Locating the pressure at which MgO (rock salt) reaches a target width of the top valence band

This section describes a search: at which pressure does the width of the top valence band of MgO (rock salt) come to 1.94 eV, within 0.03 eV? The calculations were done with r2SCAN, using the unnamed code. Keep in mind that calculations can be run only at -2, -1, 0, 3, 7, 15, 30, 50, 75 and 100 GPa, so the answer has to be one of these settings.

The search begins at 0 GPa, with a result of 1.78 eV. The value is below the target. With only one point we cannot tell the direction, so we try -2 GPa next and get 1.76 eV. The last two points, joined by a straight line, suggest about 16.0 GPa. We take the nearest available setting, 15 GPa, which gives 1.93 eV. The result lies within the tolerance, which completes the search after three runs.